# Lattice parameter c of ZrSiS4 (I4_1/amd) as a function of pressure

The target is a lattice parameter c of 7.327 Å for ZrSiS4 (I4_1/amd), within 0.003 Å. To find the pressure that gives it, runs with PBEsol in VASP were made. Runs are restricted to 0, 1, 2 and 4 GPa, and no intermediate settings can be computed.

With the first setting, 0 GPa, the value is 7.341 Å.

It is known that pressure usually shortens the lattice parameters. As the current value is too high, the next setting is 2 GPa, and it gives 7.315 Å.

According to a straight line through the last two runs, about 1.1 GPa should meet the target. The run at 1 GPa, the closest setting, gives 7.328 Å.

With this, the search is complete after three runs.

Listed in the following table are all runs, in the order they were made.

```json
[
  {"pressure (GPa)": 0, "c (Å)": 7.341},
  {"pressure (GPa)": 2, "c (Å)": 7.315},
  {"pressure (GPa)": 1, "c (Å)": 7.328}
]
```